### Screening crystals of two elements by Debye temperature

The task is to find, among 13 crystals of two elements, a crystal with a Debye temperature of 189.5 K, to within 10.0 K. Each candidate is calculated separately with PBEsol in VASP 6.6.1. The mean nearest-neighbour distance of each candidate has been calculated before. These results are collected below.

```
candidate   structure  mean nearest-neighbour distance (Å)
SrHg2          P6/mmm                                 3.07
TaMo             Cmmm                                 2.74
Si3Sb4          P-43m                                 2.62
CoGe        CsCl type                                 2.50
MgPb3      Cu3Au type                                 3.41
ZrCu        CsCl type                                 2.79
CdTe2            Pa-3                                 2.84
ZnRh        CsCl type                                 2.58
Cd3Ni      Cu3Au type                                 2.90
InSb             Cmcm                                 2.99
AuPd3      Cu3Au type                                 2.78
B6Bi             R-3m                                 1.82
YZn5           P6/mmm                                 2.63
```

For crystals of two elements, earlier results suggest a pattern. Where the mean nearest-neighbour distance is larger, the Debye temperature is mostly lower. We let this guide the search.

We begin with TaMo. Its Debye temperature comes out as 326.2 K.

Too high. To bring the value down, we move to a larger mean nearest-neighbour distance. The next candidate is SrHg2 with 3.07 Å, and it gives 141.4 K.

A linear estimate from the last two results points to a mean nearest-neighbour distance of about 2.98 Å. Among the remaining crystals, InSb is closest at 2.99 Å, and it yields 190.8 K.

We are now within the tolerance, so this is the crystal the search was meant to find.